My aim was to find the share of S replaced by Te for which the Debye temperature of Li3NbS4 (P-43m) comes to 170.80 K with an accuracy of 3.00 K. I did this with PBE in CP2K 2026.2. The settings available to me were 0, 25, 50 and 75 %, and no others.

For a starting point I chose 75 %. This gave 135.30 K. I began with the extreme setting, but the value it gave was too low. All remaining settings lay on one side of it. With 50 % I obtained 150.57 K.

From a linear estimate based on the last two runs, the target should be at about 17 %. I ran the closest available setting, 25 %, and got 172.25 K. That is close enough to the target of 170.80 K, and the search ended after three runs.